### Search among single layers for a crystal with the wanted effective electron mass

Among 11 single layers, we look for one whose effective electron mass equals 0.17 mₑ, within 0.02 mₑ, calculating one candidate after another with LDA in FLEUR. Before these calculations, we relax all crystal structures with r2SCAN+D3(BJ). From earlier calculations, the minimum direct gap of every candidate is already known:

```
candidate  minimum direct gap (eV)
ZrNCl                        2.075
Sb2Te3                       0.903
In2TeSe                      1.018
WS2                          1.827
Bi2Se3                       1.213
CdCl2                        3.739
BiTeI                        1.847
SiSeS                        1.347
MoS2                         1.703
SnO2                         3.344
MoSe2                        1.477
```

Earlier results for single layers show that those with a larger minimum direct gap mostly have a larger effective electron mass. This guides the choice of the next candidate.

For the first candidate, ZrNCl, the calculation yields an effective electron mass of 0.59 mₑ. Too high, so we turn to Sb2Te3, whose minimum direct gap of 0.903 eV is smaller. It gives 0.09 mₑ. Joining the last two results by a straight line gives a minimum direct gap of roughly 1.091 eV. We take In2TeSe (1.018 eV), the nearest candidate left, and obtain 0.16 mₑ. This meets the target of 0.17 mₑ, and the search stops after three runs.